This memo tracks a search over 12 crystals that contain sulfur. Target elastic constant C12: 52 GPa, within 1 GPa. Runs use Stillinger-Weber in LAMMPS 22 Jul 2025, one crystal at a time. Earlier runs already give the volume per atom for all candidates. See the table.

```
candidate	structure	volume per atom (Å³)
Zn5Se2S3	I-4m2	21.03
Zn3Hg2Se3S2	R3m	23.67
Cd2HgS3	P3m1	24.93
Zn3CdS4	P3m1	20.96
Zn4HgSeS4	R3m	21.47
Cd5Se2S3	I-4m2	25.95
Cd8TeSe4S3	R3m	27.32
Cd3HgS4	P-43m	24.91
Hg6Te3SeS2	P31m	29.62
ZnCdHg2S4	P3m1	23.58
Zn5Cd3S8	P3m1	21.55
Cd6TeSe2S3	P3m1	27.14
```

For crystals that contain sulfur, earlier results show a trend: those with a larger volume per atom mostly have a lower elastic constant C12. The search uses this.

Run 1 is Cd5Se2S3. The elastic constant C12 comes out at 26 GPa. Too low. Next is a crystal with a smaller volume per atom: Zn3CdS4, at 20.96 Å³. It gives 57 GPa. The last two results, on a straight line, point to a volume per atom of about 21.76 Å³. Zn5Cd3S8 (21.55 Å³) is nearest and gives 57 GPa. Above target. Next candidate: ZnCdHg2S4, whose volume per atom is larger at 23.58 Å³. Result: 55 GPa. Too high. We choose Cd3HgS4, with a larger volume per atom of 24.91 Å³. It gives 43 GPa. Linear estimate from the last two results: volume per atom near 23.91 Å³. Closest remaining candidate: Zn3Hg2Se3S2, at 23.67 Å³. Result: 50 GPa. Summary after six runs: the wanted crystal should have a volume per atom from 23.58 Å³ to 23.67 Å³. This estimate comes from the results and the search rule. No remaining candidate fits the interval. The best result was 50 GPa, for Zn3Hg2Se3S2.